This record addresses the following question: which of 11 crystals that contain titanium has a density of 6.7 g/cm³, within 0.4 g/cm³? The density is calculated for one candidate at a time with r2SCAN in the unnamed plane-wave code. The mean atomic mass, known for all candidates, is given in the table below.

```
candidate   structure  mean atomic mass (u)
TiTaNb3Ru5         Pm                 101.3
Zr2TiO6          Immm                  36.3
TiAl2W5         P-4m2                 127.6
TiAlCuRh        F-43m                  60.3
TiSiC2             Cm                  25.0
HfTi3CN3         P4mm                  47.0
TiAg3        P6_3/mmc                  92.9
TiW7             Cmmm                 166.8
La2TiInO6         R-3                  53.7
ZrTiS4          P-4m2                  44.6
TiSi4C5         I-4m2                  22.0
```

Earlier results for crystals that contain titanium show that those with a higher mean atomic mass mostly have a higher density. This guides the choice of the next candidate. For TiTaNb3Ru5, the first crystal calculated, the density is 10.9 g/cm³. As the result exceeds the target, the next candidate should have a lower mean atomic mass. La2TiInO6, with 53.7 u, yields 6.7 g/cm³. This value lies within the tolerance, which identifies the crystal sought. The search stops after two runs.